Among 11 crystals of two elements, we look for a density of 5.788 g/cm³. A deviation of up to 0.100 g/cm³ is accepted. Candidates are calculated one by one with WC, using GPAW. Known in advance: the mean atomic mass of each candidate. Here it is:

| candidate | structure | mean atomic mass (u) |
|---|---|---|
| TiSe2 | CdI2 type | 69 |
| TaS2 | P6_3/mmc | 82 |
| GeSe | Pnma | 76 |
| BAs | zinc blende | 43 |
| GaN | wurtzite | 42 |
| ZnS | wurtzite | 49 |
| SnS2 | CdI2 type | 61 |
| SnSe2 | CdI2 type | 92 |
| CdSe | wurtzite | 96 |
| PtSe2 | CdI2 type | 118 |
| TiTe2 | CdI2 type | 101 |

Among crystals of two elements, earlier results link mean atomic mass and density: those with a higher mean atomic mass mostly have a higher density. This helps us pick. The first candidate is TiSe2. Its density comes out at 5.511 g/cm³. Too low. We move to a higher mean atomic mass and pick TaS2, whose mean atomic mass is 82 u. This gives 7.208 g/cm³. From a straight line through the two most recent points, a mean atomic mass of about 71 u is expected to meet the target. Among those left, GeSe (76 u) is nearest, and its result is 5.706 g/cm³. This is the crystal we wanted. It took three runs.